### Finding a crystal with a given band gap among crystals of three elements

We have 8 crystals of three elements. We want one with a band gap of 2.86 eV, give or take 0.10 eV. Each candidate is calculated separately with RPBE in Quantum ESPRESSO. The structures used here were not relaxed with the same method. They were relaxed beforehand with r2SCAN.

Each candidate has a known mean atomic mass. The following table lists them.

\begin{tabular}{lrr}
\hline
candidate & structure & mean atomic mass (u) \\
\hline
Ta5WN3 & Cm & 126 \\
TaNbN2 & P3m1 & 75 \\
Ca4Bi2O & I4/mmm & 85 \\
TaNbP2 & P3m1 & 84 \\
Y2Ti2O7 & Fd-3m & 35 \\
Zr3SiO8 & Immm & 36 \\
Ca4Sb2O & I4/mmm & 60 \\
Y2Si2O7 & Fd-3m & 31 \\
\hline
\end{tabular}

We can use earlier results for crystals of three elements. In these, a higher mean atomic mass usually comes with a smaller band gap. So the mean atomic mass helps us choose.

The first candidate is Zr3SiO8. Its band gap comes out as 2.63 eV. This result is too low. So we pick a crystal with a lower mean atomic mass. We choose Y2Si2O7, whose mean atomic mass is 31 u. It gives 5.10 eV. The result is above what we want. We turn to Y2Ti2O7, which has a higher mean atomic mass of 35 u. Its calculation gives 2.89 eV. This is the crystal we were looking for. The search stops here.